Suppose we want the density of ZrSi2GeO8 (C2/m) to be 5.173 g/cm³, within 0.007 g/cm³. At which pressure does this happen? We find out through calculations with r2SCAN, run in VASP. Only 0, 2, 4, 6 and 8 GPa are available as settings for the runs, and any answer must be chosen from among them.

At 0 GPa, the starting point of the search, the result is 5.130 g/cm³.

With a value that is too low, we can use what physics tells us to pick the next setting. In this case pressure raises the density, which points toward 2 GPa, and that setting gives 5.168 g/cm³.

This is close enough to 5.173 g/cm³ to count as a match, so no further runs are needed. In total we made two runs.